# Determination of the strain along [100] under uniaxial stress giving a set volume per atom for TaNb2AsP2 (Cm)

The strain along [100] under uniaxial stress is sought at which the volume per atom of TaNb2AsP2 (Cm) comes to 16.785 Å³, within 0.010 Å³. The volume per atom is calculated with PET-OMat-S in UPET. Runs can be made only at -1, 0, +1 and +2 %.

The first run is at 0 % and gives 16.632 Å³.

It is known that stretching a crystal usually gives it more volume. With the value too low, the search moves to +2 %, which gives 16.784 Å³.

This is within the tolerance, and the search ends.